**Ni3Pt (R-3m): biaxial strain in the (0001) plane required for a target net spin moment per atom**

At which biaxial strain in the (0001) plane does the net spin moment per atom of Ni3Pt (R-3m) come to 0.556 μB, within 0.002 μB? This is determined with PBE in FLEUR MaX-R8.1. Structural relaxation was carried out beforehand with PBEsol. The accessible settings are limited to -2.25, -1.5, -0.75 and 0 %.

Starting at 0 %, the result is 0.567 μB. With the first run at an end of the range and its value too high, the remaining candidates all lie on one side. −0.75 % comes next and yields 0.563 μB. A straight line through the last two runs reaches the target at about −2.06 %. The nearest available setting, −2.25 %, gives 0.000 μB. With the target between the values at −2.25 % and −0.75 %, the next run is at the intermediate setting −1.5 %. It gives 0.557 μB. This meets the target within tolerance, which ends the search.